## SrO (rock salt): finding the share of Sr replaced by Mg that gives the wanted Poisson's ratio

Our target is a Poisson's ratio of 0.2276 for SrO (rock salt), within 0.0010. We vary the share of Sr replaced by Mg and calculate each setting with PBE+D3(BJ) in VASP. We restrict the search to 0, 25, 50 and 75 %, since the setup allows runs at these settings only.

We begin with a run at 75 %, which gives 0.2135. Because the first run starts at the end of the available range and falls short of the target, the search continues only on the remaining side. Setting 50 % follows and yields 0.2253.

Still short of the target, we push further to 25 %, which gives 0.2301. The results for the neighbouring settings 25 % and 50 % straddle 0.2276, and neither is close enough. The search settles on 50 %, the closer of the two, with 0.2253. A linear fit between them reaches the target at about 38 %.